## Matching a wanted energy of the first bright exciton within elemental crystals

The goal is a crystal with an energy of the first bright exciton of 7.44 eV. A deviation of up to 0.30 eV is accepted. There are 9 elemental crystals to choose from. We calculate them one by one with HSE06+BSE in VASP. Before these calculations, the structures were relaxed with a different method, HSE06+D3. Earlier calculations provide the refractive index at 589 nm with excitons for each candidate, as listed in the table.

```
candidate	structure	refractive index at 589 nm, with excitons
S	P3_221	2.603
Ar	fcc	1.390
Kr	bcc	1.472
Ne	fcc	1.160
P	R-3m	2.359
N	Immm	1.397
Kr	hcp	1.452
Kr	fcc	1.468
He	fcc	1.145
```

For elemental crystals, a higher refractive index at 589 nm with excitons mostly goes with a lower energy of the first bright exciton. The search uses this trend to pick candidates.

1. The search begins with Ne, which gives an energy of the first bright exciton of 10.68 eV.
2. Too high. The next candidate should have a higher refractive index at 589 nm with excitons. Kr (bcc), at 1.472, gives 6.61 eV.
3. The last two results define a straight line. It meets the target at a refractive index at 589 nm with excitons of about 1.408. N, at 1.397, is nearest among those left. It yields 7.64 eV.

This is the crystal that was looked for. The search took three runs.